### Finding the pressure that gives SrSe (rock salt) the density we want

The question here is simple: which pressure gives SrSe (rock salt) a density of 4.443 g/cm³, to within 0.020 g/cm³? We answer it step by step with PBE calculations in ABINIT. Each calculation has to use one of the settings listed here: 0, 1, 2 and 4 GPa.

Starting at 1 GPa, we obtain 4.550 g/cm³. At the moment the value is too high. It helps to recall that pressure raises the density. Following this, we choose 0 GPa, and the result is 4.446 g/cm³. The result is close enough to the target value of 4.443 g/cm³, so no further runs are needed.